For Ni5Pt3Si5Ge3 (Pm), I want the biaxial strain in the (001) plane that puts the density at 9.369 g/cm³, within 0.006 g/cm³. The runs use PBEsol in VASP 6.6.1. Runs were possible only at 0, +0.5, +1 and +1.5 %, so the answer is limited to these settings.

At 0 %, the first result is 9.489 g/cm³.
The value so far is too high. Since stretching a crystal usually lowers its density, I moved to +1 %, which gave 9.407 g/cm³.
A straight line through the last two runs reaches the target at about +1.46 %. The nearest available setting is +1.5 %, which gives 9.366 g/cm³.
This is within the tolerance, so I stopped after three runs.

I collect the runs from this section in the following table, in chronological order.

| strain (%) | density (g/cm³) |
|---|---|
| 0 | 9.489 |
| 1 | 9.407 |
| 1.5 | 9.366 |